The aim is a volume per atom of 15.214 Å³ for AgPt3 (Cmmm), within 0.006 Å³, by changing the strain along [001] under uniaxial stress. Each setting was calculated with PBEsol, using Quantum ESPRESSO 7.5. Since the calculations can only be done at -1.5, -1, -0.5 and 0 %, the question really comes down to which of these settings gets closest.

The first run, at −1.5 %, gives 15.173 Å³.

The current result is too low, and stretching a crystal usually gives it more volume. Putting those two together, the next setting to try was −0.5 %. It gave 15.232 Å³.

Drawing a straight line through the last two results puts the target at roughly −0.81 %. The closest setting I could use is −1 %, and it gives 15.201 Å³.

The search ends without a match. The target of 15.214 Å³ falls between the results for the neighbouring settings −1 % and −0.5 %, and both miss it by more than the tolerance. −1 % comes closest, with 15.201 Å³. Interpolating linearly, the target would be reached at roughly −0.79 %.